Calculations with SOGGA in VASP 6.6.1 were made, one candidate at a time, to find which of 8 crystals with the rock-salt structure had a lattice parameter a of 5.4562 Å within 0.0400 Å. The candidates, with their mean atomic mass as already known:

| candidate | mean atomic mass (u) |
|---|---|
| CdO | 64 |
| InAs | 95 |
| YN | 51 |
| ZnTe | 96 |
| CoO | 37 |
| ScAs | 60 |
| InP | 73 |
| PtS | 114 |

Previous results for crystals with the rock-salt structure indicated that the lattice parameter a mostly rose with the mean atomic mass, those with a higher mean atomic mass having a larger lattice parameter a. The search followed this.

The calculation for ZnTe, taken first, gave 5.6234 Å. This was too high, so a crystal with a lower mean atomic mass came next: InP, whose mean atomic mass was 73 u. It gave 5.4305 Å. This one fell within the tolerance and was taken as the result of the search for 5.4562 Å.